## A crystal with a chosen density, picked from crystals of space group Pm-3m

Search over 12 crystals of space group Pm-3m for a density of 2.3 g/cm³, within 0.4 g/cm³. Method: rev-vdW-DF2. Program: CP2K. One candidate per run.

The mean atomic mass of each candidate is already known:

| candidate | mean atomic mass (u) |
|---|---|
| Zr4C3N | 51.9 |
| Ti4C3N | 30.2 |
| Lu4Se3S | 121.1 |
| Sb | 121.8 |
| Na4HF3 | 18.7 |
| Hf4C3N | 95.5 |
| CaPb3S4 | 98.7 |
| Zr4Se3S | 79.2 |
| Hf4CN3 | 96.0 |
| Sc3PbC | 70.8 |
| SrMg3Se4 | 59.6 |
| Pb4Te3S | 155.5 |

Earlier results for crystals of space group Pm-3m show that a higher mean atomic mass mostly goes with a higher density. This guides the choice.

Starting with Ti4C3N gives a density of 5.0 g/cm³.

That is too high. So the next candidate has a lower mean atomic mass: Na4HF3, with 18.7 u. It gives 2.5 g/cm³.

That matches 2.3 g/cm³. Search done after two runs.